# Screening of crystals of space group P4_2/mnm for a wanted formation energy

The search concerns 11 crystals of space group P4_2/mnm, of which one with a formation energy of -2.90 eV/atom (within 0.10 eV/atom) is wanted. Each formation energy is calculated separately with PBE in VASP 6.6.1.

Values of the volume per atom, obtained in earlier calculations, are given for each candidate in the following table.

\begin{tabular}{lr}
\hline
candidate & volume per atom (Å³) \\
\hline
Er2FeB2 & 15.80 \\
MgTa2O6 & 11.72 \\
ZrO2 & 13.09 \\
Cr2Re5W8 & 15.63 \\
SmScNi2Pb & 19.60 \\
TiO2 & 10.68 \\
HfO2 & 12.69 \\
TbAl2Fe4 & 14.78 \\
Ta2VO6 & 11.74 \\
ZrCr4P2 & 12.93 \\
Ga3Fe & 16.11 \\
\hline
\end{tabular}

The choice is guided by earlier results for crystals of space group P4_2/mnm, in which those with a larger volume per atom mostly have a higher formation energy. Er2FeB2 is calculated first and yields -0.11 eV/atom. The result exceeds the target, and a candidate with a smaller volume per atom is therefore chosen, namely TiO2 (10.68 Å³). It yields -3.04 eV/atom. With a straight line through the last two results, the target is placed at a volume per atom of about 10.92 Å³. Of the candidates left, MgTa2O6 is nearest, at 11.72 Å³, and the result is -2.89 eV/atom. The target value of -2.90 eV/atom is reached with this crystal, after three runs in total.